For AlGa3O6 (R3), the aim is to locate the strain along [0001] under uniaxial stress at which the volume per atom equals 9.512 Å³ within 0.006 Å³. The runs below were done with PBEsol in VASP 6.6.1. For this question the available runs cover -0.75, 0, +0.75 and +1.5 % only.

A first calculation at 0 % returns 9.430 Å³. Given that stretching a crystal usually gives it more volume, a result that is too low calls for a move toward +1.5 %. The run there gives 9.509 Å³. At +1.5 % the calculation gives 9.509 Å³, which is close enough to 9.512 Å³. In all, two runs were needed.